Which of 8 crystals that contain indium has a bulk modulus of 158.13 GPa, within 6.00 GPa? We calculate the bulk modulus with PBEsol in VASP, one candidate at a time.

Earlier calculations provide the following values of the formation energy for the candidates.

```
candidate          formation energy (eV/atom)
Ga2InCu3O6 (C2/m)                       -1.32
AlInB2N4 (P-4m2)                        -0.60
In4SbP3 (I-42m)                         -0.15
Al2InCuO4 (P-6m2)                       -2.20
Sc2Ga2InN5 (C2/m)                       -0.82
In3Bi (Fm-3m)                            0.02
Sc2InN3 (P3m1)                          -1.15
InAg (C2/m)                              0.01
```

Earlier results for crystals that contain indium show that those with a higher formation energy mostly have a lower bulk modulus, and this guides the choice of the next candidate.

For Sc2InN3, the first candidate, the calculated bulk modulus is 144.22 GPa. This is too low, so the next candidate has a lower formation energy: Ga2InCu3O6, with -1.32 eV/atom. It gives 154.44 GPa. This value meets the target of 158.13 GPa, so the search has found its crystal.